## Searching crystals of space group Cmmm for a chosen volume per atom

The task is to find which of 13 crystals of space group Cmmm comes to a volume per atom of 9.6 Å³, allowing 0.7 Å³. The candidates are calculated with PBE in the unnamed plane-wave code, one at a time.

Each candidate's mean atomic mass is known in advance and appears in the table below.

```
candidate  mean atomic mass (u)
HfN                       96.25
Si3C                      24.07
GaOs4                    166.13
As3O2                     51.35
GeSn5                    111.03
La3N2                     88.95
Co                        58.93
GeSn3O8                   46.40
CeHf3O8                   66.97
B3C2                      11.29
MgB4C                     13.26
ZrAl3N4                   28.52
HfS5                      56.47
```

Previous results for crystals of space group Cmmm indicate that the volume per atom is mostly larger where the mean atomic mass is higher. This relation guided the search.

Starting with GaOs4, the volume per atom comes out as 16.5 Å³. The result lies above the target, so HfN is tried next, as its mean atomic mass is lower (96.25 u). It gives 16.3 Å³. Since the result is above the target, a crystal with a lower mean atomic mass is chosen next. This is Co, whose mean atomic mass is 58.93 u, and it gives 13.0 Å³. A linear estimate points to a mean atomic mass of about 20.48 u. Among the remaining crystals, Si3C is closest (24.07 u). For it, 12.3 Å³ is found. The value is too high. The next choice is therefore B3C2, which has a lower mean atomic mass of 11.29 u, and its result is 8.0 Å³. The last two results give a straight line. The target lies at a mean atomic mass of about 16.05 u. Of the candidates left, MgB4C is closest (13.26 u). It gives 9.7 Å³. This matches the target of 9.6 Å³ within the tolerance, so the search among the crystals ends here.